Among 13 crystals that contain arsenic, the one with a maximum zone-centre phonon frequency without LO shift of 360 cm⁻¹, within 10 cm⁻¹, was sought. The maximum zone-centre phonon frequency without LO shift was calculated for one candidate at a time with MACE-MPA-0+D3(BJ) in MACE. For each candidate, the volume per atom is known from previous calculations and is shown in the table below.

| candidate | volume per atom (Å³) |
|---|---|
| Al5Ga2As7 (C2) | 22.81 |
| In2AsP (P-4m2) | 27.23 |
| In8As5P3 (P2) | 27.57 |
| As2TeS2 (I4_1md) | 26.28 |
| SbAsP2 (P1) | 21.44 |
| K2Hg2SbAs (P-6m2) | 31.06 |
| ZnAl4As4Se (R3m) | 22.73 |
| Al3In2As3P2 (R3m) | 23.70 |
| Y4As2O3 (P-6m2) | 19.01 |
| B3AsP2 (I-4m2) | 12.03 |
| AgBiAsI (R3m) | 27.77 |
| AlGa2AsP2 (P3m1) | 21.03 |
| AlIn2AsP2 (P3m1) | 24.57 |

The selection was guided by earlier results for crystals that contain arsenic, in which a larger volume per atom is mostly accompanied by a lower maximum zone-centre phonon frequency without LO shift.

The calculation for Y4As2O3, taken first, gave 495 cm⁻¹. The target having been exceeded, AlIn2AsP2 was chosen for its larger volume per atom of 24.57 Å³. Its calculation gave 373 cm⁻¹. A straight line through the last two results places the target at a volume per atom of about 25.16 Å³. Of the remaining candidates, As2TeS2 comes nearest (26.28 Å³), and it gave 362 cm⁻¹. The result matches the target of 360 cm⁻¹, and the search among the crystals was ended.